**Choosing the pressure that gives ZnTe (zinc blende) a target density**

Suppose we need ZnTe (zinc blende) with a density of 6.012 g/cm³, within 0.020 g/cm³. Which pressure achieves this? Calculations with Stillinger-Weber in LAMMPS 22 Jul 2025 will tell. Calculations are available only at the following settings: 0, 1, 2 and 4 GPa.

A first calculation at 0 GPa returns 5.644 g/cm³. Physics tells us that pressure raises the density. With the current value too low, the search moves to 2 GPa, which gives 5.853 g/cm³. The linear estimate from the last two runs is about 3.5 GPa. Taking the nearest setting, 4 GPa, we find 6.021 g/cm³. This is within the tolerance, so the search ends.

Each run described so far appears in the following table, in order of execution.

```
pressure (GPa)  density (g/cm³)
0                         5.644
2                         5.853
4                         6.021
```